The task is to pick from 13 crystals that contain hydrogen the one whose band gap comes within 0.2 eV of 2.8 eV. Calculations with PBE+D3(BJ) in the unnamed plane-wave code are run for one candidate at a time.

Earlier calculations give the volume per atom of each candidate, as listed in the table below.

| candidate | volume per atom (Å³) |
|---|---|
| MgH2 (CdCl2 type) | 10.1 |
| H3C2N (P2_1/c) | 10.2 |
| HgH4C4N2Cl2 (C2/m) | 13.4 |
| H14C4N10Cl2O (P1) | 10.4 |
| Na3TeH (Pm-3m) | 20.0 |
| Zr4HSe8 (P-3m1) | 21.8 |
| ZrHSe2 (P-3m1) | 17.1 |
| HfHS2 (P-3m1) | 15.0 |
| BaH2 (P-3m1) | 16.3 |
| H4CO (P2_12_12_1) | 8.4 |
| Na3HSe (Pm-3m) | 17.5 |
| H3C2 (C2/m) | 9.3 |
| Sn8HSe8 (F-43m) | 24.9 |

For crystals that contain hydrogen, earlier results indicate that volume per atom and band gap mostly run against each other. A larger volume per atom tends to mean a smaller value of band gap, and we let this steer the search.

First we calculate Na3HSe and obtain a band gap of 3.1 eV.

The value lies above the target, so the next candidate should have a larger volume per atom. We take Na3TeH, with 20.0 Å³, and obtain 2.9 eV.

With this result the search ends, since the crystal matches the target of 2.8 eV.